We want to find the pressure at which MgHgH3F (Amm2) has a lattice parameter a of 3.051 Å, within 0.004 Å. The runs are done with PBEsol, using ABINIT 10.8.3. We should keep in mind that runs can only be made at the following settings: 0, 2, 4 and 8 GPa.

The first calculation is done at 0 GPa. It gives 3.072 Å.
The value so far is too high. Since pressure usually shortens the lattice parameters, the next setting should lie on the side this indicates, and so we take 2 GPa, which gives 3.051 Å.
This is within the tolerance, and the search is complete after two runs.